Finding the pressure that gives W4TeSe4S3 (P3m1) a wanted density

Here we search for the pressure that gives W4TeSe4S3 (P3m1) a density of 9.029 g/cm³, within 0.020 g/cm³, using rev-vdW-DF2 in Quantum ESPRESSO. Keep in mind that runs can be done at 0, 0.5, 1, 1.5 and 2 GPa and nowhere in between.

Start with 0 GPa: the result is 8.748 g/cm³. So far the result is too low. We know that pressure raises the density, so we move to 1 GPa and get 8.945 g/cm³. From the last two runs, a linear estimate puts the target at about 1.43 GPa. At 1.5 GPa, the nearest available setting, the result is 9.029 g/cm³. This meets the target within the tolerance, and the search ends.